**Finding the biaxial strain in the (0001) plane that gives PBr3 (P6_3) the wanted band gap**

Which biaxial strain in the (0001) plane gives PBr3 (P6_3) a band gap of 2.90 eV, within 0.01 eV? Calculations with LDA in Quantum ESPRESSO will tell us. Just so it's clear where the structures come from, they had been relaxed with r2SCAN+D3(BJ) beforehand, not with the method used for these values. Our options for the calculation are -1, -0.5, 0, +0.5 and +1 %. Any answer has to be one of these.

Our first run is at 0 %, and it returns 2.86 eV. The result is too low. To find out which way to go, we need a second point, taken at +0.5 %, and it comes out at 2.90 eV. Here the result is inside the tolerance, and the search is done after two runs.